### Matching a wanted Debye temperature within a set of crystals of space group F-43m

Among 10 crystals of space group F-43m, a crystal with a Debye temperature of 768.2 K, within 10.0 K, is sought. The candidates are calculated individually with PBEsol in VASP 6.6.1. The table below lists the volume per atom of each candidate, taken from previous calculations.

\begin{tabular}{lr}
\hline
candidate & volume per atom (Å³) \\
\hline
MgZnAl4Te8 & 27.802 \\
HfSi4GeN8 & 9.380 \\
MgZnAl4S8 & 18.215 \\
CsRbPtCl6 & 28.193 \\
Li2CuSn & 15.006 \\
NaTlGeF6 & 15.755 \\
MgZnAl4Se8 & 21.549 \\
BaSrHfTiO6 & 13.106 \\
SiGeO4 & 18.902 \\
TaRhWMo & 15.542 \\
\hline
\end{tabular}

Among crystals of space group F-43m, a larger volume per atom has in earlier results mostly gone together with a lower Debye temperature. The search makes use of this tendency.

The first candidate is MgZnAl4Te8, with a Debye temperature of 223.6 K. Being too low, the last result points to a smaller volume per atom. HfSi4GeN8, with 9.380 Å³, is calculated next and gives 765.7 K. This candidate satisfies the target within the tolerance, which completes the search after two runs.